Calculations with r2SCAN+D3(BJ) in the unnamed plane-wave code are used to identify the pressure that brings the minimum direct gap of Al4TeSeS2 (P3m1) to 1.80 eV, within 0.01 eV. The set of permitted settings comprises 0, 1.5, 3 and 6 GPa and nothing beyond these.

The first run, at 1.5 GPa, gives 1.78 eV. As the value is too low and the direction of change is not yet known, a second run at 0 GPa is performed, with a result of 1.76 eV. A straight line through the last two runs reaches the target at about 3.0 GPa. The nearest available setting is 3 GPa, which gives 1.80 eV. The target is thereby reached within the tolerance, and the search closes after three runs.